Which of 10 elemental crystals has a phonon-limited resistivity at 300 K of 2.2 μΩ cm, to within 0.4 μΩ cm? We calculate the phonon-limited resistivity at 300 K one candidate at a time with r2SCAN in the unnamed plane-wave code. From earlier calculations, the candidates have the following Fermi velocities.

| candidate | mean Fermi velocity (×10⁵ m/s) |
|---|---|
| Rh (fcc) | 6.4 |
| Li (bcc) | 9.3 |
| Pd (R-3m) | 2.4 |
| Au (R-3m) | 13.7 |
| Mo (bcc) | 8.4 |
| Os (hcp) | 8.2 |
| Cu (fcc) | 11.4 |
| Rh (P6_3/mmc) | 4.3 |
| Ag (P6_3/mmc) | 14.4 |
| Cd (P6_3/mmc) | 11.2 |

Earlier results for elemental crystals show that those with a higher Fermi velocity mostly have a lower phonon-limited resistivity at 300 K. This guides the choice of candidates. We start with Mo, which gives 5.4 μΩ cm. The result is above the target. Next is Cd, with a higher Fermi velocity of 11.2 ×10⁵ m/s, which gives 12.0 μΩ cm. This goes against the rule of thumb, since Cd moved away from the target. The Fermi velocity is clearly not the only factor, and the search goes on. Since the value is too high, we move to Ag, which has a higher Fermi velocity (14.4 ×10⁵ m/s). The result is 2.0 μΩ cm. So this is the crystal that matches the target of 2.2 μΩ cm, and the search ends.